Here's the question. At what pressure does the mean nearest-neighbour distance of KI (rock salt) reach 3.32 Å, within 0.01 Å? We answer it with PET-OMat-S calculations in UPET. Runs are possible at 0, 1.5, 3 and 4.5 GPa. That's the full list.

Start with 0 GPa. It comes out at 3.59 Å. So far the value is too high. We know that pressure usually brings the atoms closer together. So the next setting is 3 GPa. It gives 3.38 Å. Draw a straight line through the last two runs. It hits the target at about 3.9 GPa. The nearest setting we can use is 4.5 GPa. There we get 3.32 Å. Close enough to 3.32 Å. We can stop.